Calculations with MACE-MPA-0 in MACE 0.3.16 are used to determine the share of Ni replaced by Ag at which FeNiPt2 (P4/mmm) attains a volume per atom of 13.7 Å³, to within 0.1 Å³. The search is confined to the settings 0, 33.3, 66.7 and 100 %, since these are the only ones at which a run can be made.

The search opens with a run at 100 %, which gives 15.3 Å³.

The search began at an end of the available settings, where the result proved too high. With every remaining option on the opposite side, the natural next step was 33.3 %, and it produced 14.3 Å³.

Since the last step moved towards the target without reaching it, the setting is carried on to 0 %, which yields 13.8 Å³.

This lies within the tolerance, and the search ends here.